The task: find the share of P replaced by N at which Al4AsP3 (Amm2) has a lattice parameter c of 10.58 Å, to within 0.08 Å. Each run is a PET-OMat-S calculation in UPET. Keep in mind that runs can be done at 0, 33.3, 66.7 and 100 % and nowhere in between.

We start at 0 % and get 11.12 Å.
The first result, taken at an end of the range, was too high. That leaves settings on one side only, so we go on with 33.3 %, which yields 10.55 Å.
That is close enough to 10.58 Å, so we stop.